Tuning the lattice parameter a of AuSn (NiAs type) by share of Sn replaced by Y

For AuSn (NiAs type), the share of Sn replaced by Y is varied until the lattice parameter a comes within 0.0030 Å of 4.5114 Å, with each setting calculated in UPET at the PET-OMat-S level. Runs are possible at the following settings only: 0, 6.25, 12.5 and 25 %.

A first calculation at 0 % yields 4.4400 Å. Because the first run was placed at the end of the available range and its value was too low, the search is restricted to the settings on one side. The next run uses 6.25 %, and 4.4601 Å is obtained. From a linear estimate based on the last two results, the target is expected near 22.2 %. The closest setting that can be used is 25 %, where 4.5094 Å is obtained. The search therefore ends, the target of 4.5114 Å having been reached within the tolerance after three runs.